A crystal with a set defect formation energy, sought among nitrogen vacancies in crystals that contain nitrogen

Sought: which of 9 nitrogen vacancies in crystals that contain nitrogen has a defect formation energy of 1.93 eV, within 0.10 eV. The defect formation energy is calculated with LDA in GPAW, one candidate at a time. The candidates and their outward shift of the neighbours, taken from earlier calculations:

| candidate | crystal structure | defect | mean outward shift of neighbours (Å) |
|---|---|---|---|
| Si5GeN8 | Pm | N vacancy (site 2 of 8), cell of 27 atoms | −0.109 |
| Si3Ge3N8 | R3 | N vacancy (next to 1 Ge and 2 Si), cell of 27 atoms | −0.059 |
| Al2GaN3 | P-3m1 | N vacancy (next to 3 Al and 3 Ga), cell of 23 atoms | −0.015 |
| Ge4SN4O | Cm | N vacancy (site 2 of 2), cell of 29 atoms | −0.110 |
| Si2Ge3SnN8 | Pm | N vacancy (site 4 of 8), cell of 27 atoms | −0.180 |
| SiGe5N8 | Pm | N vacancy (site 4 of 8), cell of 27 atoms | −0.126 |
| ZnSiN2 | P3m1 | N vacancy (next to 3 Si and 1 Zn), cell of 35 atoms | −0.052 |
| Si2GeN4 | Pm | N vacancy (site 4 of 8), cell of 27 atoms | −0.071 |
| Si9Ge3N16 | P1 | N vacancy (site 14 of 16), cell of 27 atoms | −0.062 |

Among nitrogen vacancies in crystals that contain nitrogen, a larger outward shift of the neighbours has mostly gone with a higher defect formation energy in earlier results. The choice is guided by this.

A first calculation, for the N vacancy in SiGe5N8, gives 2.87 eV. To bring the result down, the N vacancy in Si2Ge3SnN8 is calculated next, with a smaller outward shift of the neighbours of −0.180 Å. It gives 1.88 eV. With this, a crystal matching the target of 1.93 eV is identified. The search ends here.